At which pressure does the density of ZrTiO4 (P-4m2) come to 5.52 g/cm³, within 0.01 g/cm³? Calculations with PBEsol in VASP are used to answer this. Results can be obtained for 0, 2, 4, 6 and 8 GPa, and for no setting in between or beyond.

At 0 GPa, the first calculation gives 5.40 g/cm³.

So far the result is too low. It is known that pressure raises the density. This points to 2 GPa as the next setting, and it gives 5.46 g/cm³.

Fitting a straight line to the last two results puts the target near 4.0 GPa. The run is made at 4 GPa, the nearest available setting, giving 5.52 g/cm³.

With this result the target of 5.52 g/cm³ is met within the tolerance, after three runs in total.